We search for the shear strain between [001] and [110] that brings the minimum direct gap of ZnCd3S4 (P-43m) to 1.106 eV. The tolerance is 0.005 eV. All runs use PBEsol in the unnamed code. We can run at 0, +1.5, +3 and +4.5 %. No other settings are possible.

First run: at 0 %, the value is 1.206 eV.

The first run sat at the edge of the available settings. Its value came out too high. All remaining candidates lie on one side, and +1.5 % is next. It yields 1.174 eV.

A straight line through the last two runs reaches the target at about +4.7 %. The nearest available setting is +4.5 %. It gives 1.103 eV.

The tolerance is met, so the search ends. It took three runs in total.